### Tuning the mean nearest-neighbour distance of ScInO3 (R3c) by biaxial strain in the (0001) plane

For ScInO3 (R3c), the aim is a mean nearest-neighbour distance of 2.0923 Å within 0.0020 Å, reached by varying the biaxial strain in the (0001) plane. The runs use PBEsol in Quantum ESPRESSO 7.5. Calculations are available only at the settings -2, -1, 0, +1 and +2 %.

The first run, at 0 %, gives 2.0697 Å.
The value obtained so far is too low. Since stretching a crystal usually moves its atoms apart, the next run uses +1 %, which gives 2.0809 Å.
The last two runs, joined by a straight line, point to roughly +2.0 %. At +2 %, the closest setting that can be used, the result is 2.0928 Å.
With the result inside the tolerance, the search is complete after three runs.